### Thickness of a hydrogen-capped film with (110) faces as a means of setting the band gap of SiC (zinc blende)

Calculations with PBEsol in GPAW are used to locate the thickness of a hydrogen-capped film with (110) faces at which the band gap of SiC (zinc blende) reaches 2.529 eV to within 0.030 eV. Runs are limited to 4.6, 6.2, 7.7 and 9.3 Å, and no intermediate settings are available.

Starting at 7.7 Å, we obtain 1.929 eV. Because this is below the target and one run cannot show the trend, a second run at 9.3 Å is needed. It yields 1.901 eV. This step went in the wrong direction. A run at 4.6 Å, on the other side, gives 2.542 eV. With this, the target of 2.529 eV is met within the tolerance, and the search stops here.